At what biaxial strain in the (0001) plane does the minimum direct gap of HfS2 (CdI2 type) come to 2.80 eV, within 0.01 eV? Calculations with G0W0@PBE in ABINIT 10.8.3 answer this. The atomic positions and cell shapes were relaxed in advance, using PBE+D3(BJ). The available settings are limited to -1, -0.5, 0, +0.5 and +1 %.

At +1 %, the first calculation yields 2.85 eV.

The value from the first run, made at one end of the range of settings, is too high. The remaining candidates all lie on one side of it. Taking +0.5 % next, we get 2.84 eV.

A linear estimate from the last two runs points to about -1.50 %. The nearest setting we can use is -1 %, and it gives 2.71 eV.

A straight line through the last two runs reaches the target at about +0.04 %. The nearest setting available is 0 %, which gives 2.80 eV.

This is close enough to the target, and no further runs are needed.